We look for the biaxial strain in the (0001) plane that brings the volume per atom of Zn2CdS3 (P3m1) to 21.344 Å³, with a tolerance of 0.070 Å³, using PBE calculations in CP2K 2026.2. The set of available settings is limited to -2.4, -1.2, 0, +1.2 and +2.4 %.

The first calculation is made at -1.2 % and gives 21.733 Å³.
At this stage the value is too high. We know that stretching a crystal usually gives it more volume, so we move to -2.4 % and obtain 21.384 Å³.
The target of 21.344 Å³ is reached at -2.4 %, which gives 21.384 Å³. This took two runs.